Calculations with PBEsol, run in VASP, were used to find the pressure that brings the volume per atom of ZrHfCN (P4/mmm) to 11.89 Å³, allowing a deviation of 0.01 Å³. Calculations for this entry are available only at 0, 1.5, 3 and 4.5 GPa.

The first run, at 4.5 GPa, gives 11.82 Å³. The value so far is too low, and since pressure lowers the volume per atom, the next setting to try is 1.5 GPa, which gives 11.95 Å³. By a linear estimate from the last two runs, the target should lie near 2.9 GPa. Using the closest available setting, 3 GPa, gives 11.89 Å³. With this the result falls inside the tolerance, so no further runs are needed.